The goal is the biaxial strain in the (111) plane that brings the density of ZnS (zinc blende) to 4.021 g/cm³, within 0.006 g/cm³. We calculate with PET-OMat-S in UPET. For this question, the data set offers runs at -0.5, 0, +0.5 and +1 % and nowhere else.

Starting at 0 %, the calculation gives 4.005 g/cm³.
So far the result is too low. Because stretching a crystal usually lowers its density, the next run uses -0.5 % and obtains 4.033 g/cm³.
No setting meets the target. The results at -0.5 % and 0 %, two neighbouring settings, bracket 4.021 g/cm³, but neither lies within the tolerance. The closest is -0.5 %, with 4.033 g/cm³, and a straight line between the two results reaches the target at about -0.29 %.